Which of the crystals that contain manganese meets a target mean nearest-neighbour distance

Calculations with PBE in VASP search 10 crystals that contain manganese for a mean nearest-neighbour distance of 2.48 Å, within 0.02 Å, one candidate at a time. Each candidate's mean atomic mass is known in advance, as the following table shows.

```
candidate            mean atomic mass (u)
YMn6Sn6 (P6/mmm)                       87
MnGe4Te3Se2 (I4mm)                     89
MnCuS2 (R-3m)                          46
MnFeCoNi2 (Pc)                         57
LiMn2AgO4 (P2/m)                       36
MnIn2Ni4Re (P4/mmm)                    88
MnAlCoCu (P4mm)                        51
MnInNi2 (P4_2/mmc)                     72
MnFe2Au (Pmm2)                         91
Mn3S4 (Fd-3m)                          42
```

Among crystals that contain manganese, a higher mean atomic mass mostly goes with a larger mean nearest-neighbour distance, as earlier results show. The search uses this to pick candidates.

A calculation for MnInNi2, the first candidate, yields 2.58 Å. That is too high, so the next candidate has a lower mean atomic mass: MnFeCoNi2, at 57 u. It gives 2.48 Å. This crystal is the one the search looks for, so the search ends.